**Target shortest interatomic distance of KMgF3 (cubic perovskite) via control of isotropic strain**

Objective: find the isotropic strain at which the shortest interatomic distance of KMgF3 (cubic perovskite) reaches 2.087 Å within 0.003 Å. Each run is a PBE calculation in the unnamed code. Runs are available only at the following settings: 0, +0.6, +1.2, +1.8, +2.4 and +3 %.

The initial calculation at 0 % yields 2.027 Å. The current result is too low. It is known that stretching the lattice lengthens the bonds. Accordingly, +0.6 % is chosen next. Result: 2.039 Å.

Assuming a linear dependence between the last two runs gives +3.00 %. The closest setting available, +3 %, yields 2.088 Å. The result agrees with the target of 2.087 Å within the tolerance. The search is complete after three runs.